Finding a crystal with a target Debye temperature among crystals that contain scandium

Which of 12 crystals that contain scandium has a Debye temperature of 552.85 K, within 20.00 K? We calculate the Debye temperature for one candidate at a time, with r2SCAN in the unnamed plane-wave code. For guidance we use the mean atomic mass, which is known for all candidates:

\begin{tabular}{lrr}
\hline
candidate & structure & mean atomic mass (u) \\
\hline
Sc5GaN6 & P-3m1 & 31.5 \\
ScGaIn2O6 & P-6m2 & 44.0 \\
ScAuO2 & R-3m & 68.5 \\
Sc4GaN5 & Immm & 32.0 \\
Sc2Zn4FeGe2 & I4/mmm & 61.4 \\
ScPtSb & half-Heusler & 120.6 \\
ScIrSi3 & I4mm & 64.3 \\
ScCu & CsCl type & 54.3 \\
Sc4Ga2Ge3O15 & Cc & 32.4 \\
ScS & NiAs type & 38.5 \\
ScCd & CsCl type & 78.7 \\
ScTaPb2O6 & Amm2 & 73.6 \\
\hline
\end{tabular}

Among crystals that contain scandium, a higher mean atomic mass mostly goes with a lower Debye temperature, according to earlier results. This helps us choose.

Candidate one is ScTaPb2O6, and its Debye temperature is 341.17 K. The result is below the target, so we move to a lower mean atomic mass. The crystal ScGaIn2O6, at 44.0 u, gives 500.85 K. The last two results give a linear estimate of about 34.4 u for the mean atomic mass. Of the remaining crystals, Sc4Ga2Ge3O15, at 32.4 u, is nearest, and it gives 563.05 K. So this is the crystal we wanted, found after three runs.